The question was at which strain along [001] under uniaxial stress the band gap of Ge3SnSe3S (Pm) reached 0.548 eV, within 0.009 eV. I answered it with calculations using LDA in GPAW. Before these runs, the structures had already been relaxed with rev-vdW-DF2. The set of settings open to calculation was -1.5, 0, +1.5 and +3 %, and nothing else.

Starting at -1.5 %, I got 0.577 eV.

The result from the first run, made at an end setting, was too high. Because no setting existed past that end, the search could only continue in one direction, and +1.5 % gave 0.499 eV.

Drawing a straight line through the last two results put the target at roughly -0.4 %, so I ran the closest available setting, 0 %. It gave 0.542 eV.

That matched the target of 0.548 eV within the tolerance, so I stopped.

Here are all the runs described above, in the order I ran them:

| strain (%) | band gap (eV) |
|---|---|
| -1.5 | 0.577 |
| 1.5 | 0.499 |
| 0 | 0.542 |